The pressure needed for a set mean nearest-neighbour distance of H2C6S2I2O (P-1)

Search over pressure for H2C6S2I2O (P-1), target mean nearest-neighbour distance 1.4246 Å within 0.0004 Å, using r2SCAN+rVV10 in the unnamed code. Choice of setting is restricted to 0, 2, 4 and 8 GPa.

Beginning at 0 GPa: 1.4264 Å.

The value is too high. Since pressure usually brings the atoms closer together, the next setting is 4 GPa, which gives 1.4225 Å.

A straight line through the last two runs reaches the target near 1.8 GPa. The nearest available setting is 2 GPa, which gives 1.4246 Å.

That meets the target of 1.4246 Å within tolerance after three runs. Search complete.